Using the unnamed code at the PBEsol level, we calculate the c-axis Drude plasma energy of 13 crystals of space group P6/mmm one at a time until a value of 4.782 eV, within 0.300 eV, is found. The volume per atom of each candidate, known from earlier calculations, is listed below.

| candidate | volume per atom (Å³) |
|---|---|
| LaCu5 | 15.16 |
| Ni3AuSn2 | 16.37 |
| TaCu2 | 13.32 |
| BaAu5 | 21.38 |
| LaPd2 | 21.72 |
| AlB2 | 8.46 |
| SrGa2Pt3 | 18.06 |
| Li5Y | 21.47 |
| YB2 | 11.83 |
| NbC2 | 8.76 |
| KAu2 | 27.44 |
| SrGa2Ir3 | 17.44 |
| CaPt5 | 17.83 |

For crystals of space group P6/mmm, earlier data suggest that the c-axis Drude plasma energy is mostly lower where the volume per atom is larger, which is used to direct the search.

For the first candidate, SrGa2Ir3, the calculated c-axis Drude plasma energy is 7.785 eV.

The result is above the target, so LaPd2, with a larger volume per atom of 21.72 Å³, is calculated next and gives 3.510 eV.

A straight line through the last two results places the target at a volume per atom of about 20.45 Å³. Of the remaining candidates, BaAu5 (21.38 Å³) comes closest and gives 6.946 eV.

Since the result lies above the target, the next candidate should have a larger volume per atom. The choice is Li5Y (21.47 Å³), giving 4.518 eV.

This crystal thus satisfies the target, and the search ends after four runs in total.